Among 14 crystals that contain zirconium, one is sought whose mean nearest-neighbour distance equals 1.9859 Å to within 0.0200 Å. Candidates are calculated in turn with PBEsol, using the unnamed code. As a guide, the table below gives the mean atomic mass, which is known for every candidate:

\begin{tabular}{lr}
\hline
candidate & mean atomic mass (u) \\
\hline
ZrSi7C8 (Pm) & 24.0 \\
Ba3SrZr2Nb2O12 (I4mm) & 53.0 \\
ZrTaNb2N4 (P-6m2) & 64.3 \\
ZrHfTi2N2 (Cmmm) & 65.6 \\
MgZrF6 (R-3) & 28.7 \\
Zr2CN (P-6m2) & 52.1 \\
Zr3Al3C5 (P6\_3/mmc) & 37.7 \\
ZrWTe2Se2 (P2/m) & 114.7 \\
Ba3ZrTi2O9 (Cmm2) & 49.5 \\
ZrNbMo2N4 (P4/mmm) & 54.0 \\
SrZrO2 (R3m) & 52.7 \\
ZrTiCo2Bi2 (P-4m2) & 112.5 \\
ZrHfFe4 (P-6m2) & 82.2 \\
Zr2Ta2CN (P3m1) & 95.1 \\
\hline
\end{tabular}

Among crystals that contain zirconium, a higher mean atomic mass has generally gone together with a larger mean nearest-neighbour distance in earlier results, and the search makes use of this.

ZrHfTi2N2 is calculated first and gives 2.1264 Å.

As the result exceeds the target, the next candidate should have a lower mean atomic mass. Ba3ZrTi2O9, with 49.5 u, gives 2.1030 Å.

The value lies above the target. The search therefore turns to Zr3Al3C5, whose mean atomic mass of 37.7 u is lower, and obtains 2.1366 Å.

The outcome for Zr3Al3C5 departs from what the mean atomic mass would suggest, moving away from the target. With this in mind, the search is continued. A lower mean atomic mass is called for, as the last value was too high. For ZrSi7C8, with a mean atomic mass of 24.0 u, the calculation gives 1.8949 Å.

A straight line through the last two results places the target at a mean atomic mass of about 29.2 u. Of the remaining candidates, MgZrF6 comes nearest (28.7 u), and it gives 1.9897 Å.

This crystal therefore meets the requirement, and the search ends.